This section searches for the strain along [010] under uniaxial stress that gives AlIn2As2P (Cm) a volume per atom of 25.435 Å³, within 0.010 Å³, using PET-MAD-S 1.6 in UPET 0.3.1. The available settings are -0.8, 0, +0.8 and +1.6 %. Calculations at any other setting cannot be requested.

The search begins with a run at 0 %, which gives 25.535 Å³. The current value is too high. Since stretching a crystal usually gives it more volume, the next setting has to lie on the side that corrects this, which is -0.8 %. It gives 25.430 Å³. With that, the target is reached within the tolerance and the workflow stops.